Biaxial strain in the (0001) plane needed for a given phonon-limited electron mobility at 300 K in InN (wurtzite)

For InN (wurtzite), the biaxial strain in the (0001) plane is sought at which the phonon-limited electron mobility at 300 K comes to 5101.2 cm²/(V s) (within 40.0 cm²/(V s)). The runs use PBEsol in Quantum ESPRESSO. Mobilities combine HSE06 bands (VASP) with GGA electron–phonon couplings (Quantum ESPRESSO). Runs are possible only at the following settings: -1.5, 0, +1.5 and +3 %.

First run: 0 %, giving 4975.0 cm²/(V s).
The value is below the target, but one run cannot show the direction. At +3 % the result is 5203.1 cm²/(V s).
By a straight line through the last two points, the target lies at about +1.7 %. +1.5 % is nearest and gives 5091.8 cm²/(V s).
The result is close enough to 5101.2 cm²/(V s), and the search is complete after three runs.